Among 8 crystals that contain aluminium, we search for a formation energy of −0.627 eV/atom, with a tolerance of 0.090 eV/atom. The formation energy is calculated for one candidate after another, with r2SCAN in VASP 6.6.1. We already know the mean atomic mass for all candidates. The table shows these values.

```
candidate	structure	mean atomic mass (u)
Al4In2WO12	P1	37.55
AlGa2Cd3Bi3Te3	Cm	126.12
TaAlCoCu	Pmm2	82.60
Al2Cl5F	I4/mmm	31.28
LuSc2AlO6	R3	38.79
LaScAl4	Pmma	48.63
Sc2AlN3	C2/m	26.49
Al7Ni5Pt2	P2/m	62.32
```

Earlier results for crystals that contain aluminium show a trend. Those with a higher mean atomic mass mostly have a higher formation energy. I used this to choose the next candidate.

1. Our first candidate is Al2Cl5F, with a calculated formation energy of −1.783 eV/atom.
2. This is too low. So we pick a crystal with a higher mean atomic mass: Al7Ni5Pt2, with 62.32 u. It gives −0.780 eV/atom.
3. The value is too low, so the next crystal needs a higher mean atomic mass. We try TaAlCoCu (82.60 u) and get 0.003 eV/atom.

After three runs, the search did not find the wanted crystal. Its mean atomic mass should lie between 62.32 u and 82.60 u, given the search rule and the results so far. We have no untried candidate with a mean atomic mass in that range. Of the crystals we tried, Al7Ni5Pt2 came closest, with −0.780 eV/atom.